Candidates are taken from 15 crystals of three elements and calculated one by one with LAMMPS at the EAM level, until one has a Debye temperature within 7.0 K of 405.2 K.

The mean nearest-neighbour distance of each candidate is known from earlier calculations:

```
candidate           mean nearest-neighbour distance (Å)
Co10NiCu (P3m1)                                    2.50
Fe2CoAg (Pmmm)                                     2.55
CoCu2Ag (P2)                                       2.63
FeCo3Ni4 (P2/m)                                    2.50
Fe3Co3Ni2 (P2/m)                                   2.51
Fe2Co3Ni3 (Pmc2_1)                                 2.50
Fe2Ni2Mo (C2/m)                                    2.50
Co4Ni5Cu3 (Pmm2)                                   2.51
CoCu2Ag (P-6m2)                                    2.57
Al3CoNi (R3m)                                      2.49
CoNi2Cu (R-3m)                                     2.50
Fe5Co4Ni (P4/mmm)                                  2.46
Co2NiAg (I4/mmm)                                   2.63
Fe2Ni3Pt3 (P-4m2)                                  2.55
Fe2CoPd3 (Amm2)                                    2.61
```

For crystals of three elements, earlier results indicate that the Debye temperature is mostly lower where the mean nearest-neighbour distance is larger. Candidates are selected accordingly.

The search starts with CoCu2Ag (P2), which gives 259.9 K.

The result falls short of the target. The next choice, Fe3Co3Ni2, has a smaller mean nearest-neighbour distance of 2.51 Å and gives 366.4 K.

A straight line through the last two results puts the target at a mean nearest-neighbour distance of about 2.47 Å. Of the candidates left, Fe5Co4Ni comes nearest, at 2.46 Å, and it gives 406.9 K.

This crystal is the one that was looked for.